## Finding the share of Ta replaced by V at which TaC (rock salt) has the wanted density

Using PET-MAD-S 1.6 in UPET, we search for the share of Ta replaced by V that brings the density of TaC (rock salt) to 13.62 g/cm³, accepting any result within 0.40 g/cm³. The calculations can be done at 0, 25, 50, 75 and 100 % and at no other settings.

The search begins at 50 %, with a result of 10.44 g/cm³. The result falls short of the target, but one run alone cannot show which way to move. We therefore ran 100 %, which gives 5.87 g/cm³. Taking a straight line through the last two runs, we expect the target near 15 %. The run at 25 %, the nearest setting available, gives 12.50 g/cm³. Since the last step did not go far enough, the next setting is 0 %, further in the same direction, with a result of 14.43 g/cm³. The search ends without a match. The target, 13.62 g/cm³, falls between the results for the neighbouring settings 0 % and 25 %, and both lie outside the tolerance. We report 0 %, with 14.43 g/cm³, as the closest. A linear interpolation suggests the target would be reached at about 10 %.